At which pressure does BaClF (P4/nmm) have a volume per atom of 20.85 Å³? Tolerance 0.08 Å³. Runs use PBEsol in VASP 6.6.1. We can compute at 0, 1.5, 3 and 4.5 GPa and at no other settings.

Run 1, at 0 GPa, gives 22.47 Å³.

Value too high at this point. Pressure lowers the volume per atom, so we try 1.5 GPa next. The run gives 21.84 Å³.

From a straight line through the last two results: about 3.9 GPa. Nearest setting, 4.5 GPa, gives 20.81 Å³.

This is within the tolerance of the target. The search ends.